Target band gap for ZnSe (zinc blende): search over biaxial strain in the (001) plane

The search looks for the biaxial strain in the (001) plane that brings the band gap of ZnSe (zinc blende) to 1.154 eV within 0.001 eV, using PBE calculations in VASP. Only the settings -2, -1, 0, +1 and +2 % are available for runs.

A first run at +2 % yields 0.982 eV.

The first run was made at an end of the range, and its value falls short of the target. This leaves settings on one side only, and 0 %, run next, gives 1.145 eV.

The last step moved toward the target without reaching it. At -1 %, further on, the result is 1.152 eV.

Continuing in the same direction to -2 % gives 1.154 eV.

The tolerance is met, which completes the search after four runs.